The task is to find the biaxial strain in the (0001) plane that brings the minimum direct gap of NaN3 (R-3m) to 4.90 eV within 0.01 eV. To this end, calculations were performed with r2SCAN in GPAW. Only the settings -1.6, -0.8, 0, +0.8 and +1.6 % are open to calculation in the present work.

The initial run was made at +0.8 % and produced 4.96 eV. To determine the direction of change, given that the value is too high, a second run was made at −0.8 %. It produced 4.90 eV. The tolerance is met, and the search is accordingly closed.